Aim: to find the pressure at which the mean nearest-neighbour distance of TeO3 (R-3c) reaches 1.913 Å, within 0.001 Å. Method: PET-MAD-S 1.6 calculations in UPET. Calculations can be carried out at the following settings only: 0, 5, 10 and 15 GPa.

An initial run at 15 GPa returns 1.905 Å.

The current result is too low. It is known that pressure usually brings the atoms closer together, so the search moves to 10 GPa, where the value is 1.913 Å. The value is within the tolerance, which ends the search after two runs.